A search among crystals of space group Ibam for a chosen minimum direct gap

PBE+D3(BJ) calculations in VASP, done one candidate at a time, are used to find which of 10 crystals of space group Ibam has a minimum direct gap within 0.2 eV of 4.0 eV. The table below gives the volume per atom for each candidate, taken from earlier calculations.

| candidate | volume per atom (Å³) |
|---|---|
| GeSe2 | 28.096 |
| CdCl2 | 27.685 |
| MgCl2 | 25.766 |
| SiSe2 | 27.052 |
| BeBr2 | 26.290 |
| BeCl2 | 22.099 |
| BeI2 | 33.191 |
| ZnCl2 | 26.049 |
| SnSe2 | 31.480 |
| SiS2 | 23.707 |

For crystals of space group Ibam, earlier results suggest that the minimum direct gap is mostly smaller where the volume per atom is larger. We use this as a guide.

We start with BeCl2, which gives 6.8 eV.

The result is too high. Going to a larger volume per atom leads us to SiSe2 (volume per atom 27.052 Å³), with a result of 1.8 eV.

A linear estimate from the last two results places the target near a volume per atom of 24.873 Å³. The nearest remaining candidate is MgCl2 (25.766 Å³), which yields 5.0 eV.

We next take ZnCl2, whose volume per atom of 26.049 Å³ is closest to the linear estimate of 26.168 Å³ from the last two results. It gives 4.1 eV.

With this result inside the tolerance, the search stops here, after four runs.